## Which of the crystals of space group R-3m has the wanted shear modulus: work so far

We are looking for a crystal among 8 crystals of space group R-3m whose shear modulus is 28.9 GPa, to within 4.0 GPa. Each candidate is calculated with PBE+D3(BJ) in SIESTA, one after the other. Below are the values of mean nearest-neighbour distance for all candidates, as obtained in earlier calculations.

\begin{tabular}{lr}
\hline
candidate & mean nearest-neighbour distance (Å) \\
\hline
InAgO2 & 2.13 \\
ZnSiN2 & 1.99 \\
MgZnO2 & 2.12 \\
ZnGeN2 & 2.10 \\
LiAgCl2 & 2.61 \\
InCuO2 & 1.94 \\
RbLaCl4 & 2.93 \\
CaPbF4 & 2.41 \\
\hline
\end{tabular}

Among crystals of space group R-3m, a larger mean nearest-neighbour distance has mostly gone together with a lower shear modulus in earlier results. That trend helps decide which candidate to try next.

1. A first run for LiAgCl2 yields 13.7 GPa.
2. The target lies higher, so we went to a crystal with a smaller mean nearest-neighbour distance: CaPbF4, at 2.41 Å, which gives 27.1 GPa.

The result lies close enough to 28.9 GPa, which makes this crystal the one we wanted. The search ended after two runs.